At which pressure does the mean nearest-neighbour distance of SnO2 (rutile) reach 2.0821 Å, to within 0.0030 Å? Calculations with revPBE+D3 in SIESTA 5.4.2 answer the question. The available runs cover 0, 4, 8 and 12 GPa and nothing in between.

Starting from 0 GPa, the calculation gives 2.1040 Å. So far the result is too high, and pressure usually brings the atoms closer together. That points the search toward 8 GPa, where the value becomes 2.0617 Å.

Drawing a straight line through the last two points puts the target near 4.1 GPa. The closest setting we can use is 4 GPa, and it yields 2.0813 Å. This lies close enough to the target to end the search.